The question is: what biaxial strain in the (001) plane brings the density of TaV2 (cubic Laves) to 10.51 g/cm³, to within 0.02 g/cm³? The calculations use PET-OMAD-S in UPET 0.3.1. Runs can be done at 0, +1.2, +2.4 and +3.6 %, and at no other setting.

The first setting tried is 0 %, which gives 10.73 g/cm³. At this point the result is too high. It is known that stretching a crystal usually lowers its density. Applying this, the next setting is +2.4 %, and the run gives 10.52 g/cm³. The result meets the target of 10.51 g/cm³ within the tolerance. The search stops here.